# Crystals of space group P3m1 screened for a prescribed band gap

This section describes a search among 16 crystals of space group P3m1 for a band gap of 1.218 eV, with a tolerance of 0.100 eV. Calculations are performed with LDA in ABINIT 10.8.3, one candidate at a time. Prior to these calculations, all structures were relaxed with PBEsol.

Known values of the mean atomic mass for the candidates are collected in the table below.

| candidate | mean atomic mass (u) |
|---|---|
| Si5GeC6 | 23.76 |
| ScAlP2 | 33.47 |
| Al2GaN3 | 27.62 |
| GaInBSb3 | 93.44 |
| YAl7N8 | 24.36 |
| GaInBP3 | 48.05 |
| Ga4SbAs3 | 78.18 |
| Ca2BiCl | 81.15 |
| Ca2AsCl | 47.63 |
| GaAlN2 | 31.18 |
| MgCdTeSe | 85.82 |
| ScB2N3 | 18.10 |
| Pb2SeS | 131.36 |
| Ca2PCl | 36.65 |
| SiSn2Pb | 118.18 |
| Ca2SbCl | 59.34 |

Earlier results for crystals of space group P3m1 show that those with a higher mean atomic mass mostly have a smaller band gap. This is used to guide the choice of candidates.

The first candidate is GaInBSb3, for which a band gap of 0.000 eV is obtained. A lower mean atomic mass is sought in the next candidate because the last result lies below the target. This leads to GaInBP3, with 48.05 u, which gives 0.213 eV. This result is below the target, so a crystal with a lower mean atomic mass is taken next: ScB2N3, whose mean atomic mass is 18.10 u. It gives 1.248 eV. This crystal is therefore accepted as the one looked for, and the search is concluded.